The in-plane stress of Cd2Pb3Se5 (C2/m) depends on the biaxial strain in the (001) plane, and the task is to find the setting at which it equals -1.208 GPa within 0.200 GPa. All calculations use r2SCAN in VASP 6.6.1. Only the settings -2, -1, +1 and +2 % are available for the runs.

The initial run is made at +2 % and gives 1.965 GPa. More stretching needs more tensile stress, as is known from physics. With the current value too high, this fixes the side on which the next setting lies, and +1 % was therefore run. Its result was 1.016 GPa. The last two runs define a straight line that crosses the target at about -1.3 %. Of the available settings, -1 % is closest, and it yields -1.101 GPa. The value now agrees with the target of -1.208 GPa within the tolerance, and the search is complete after three runs.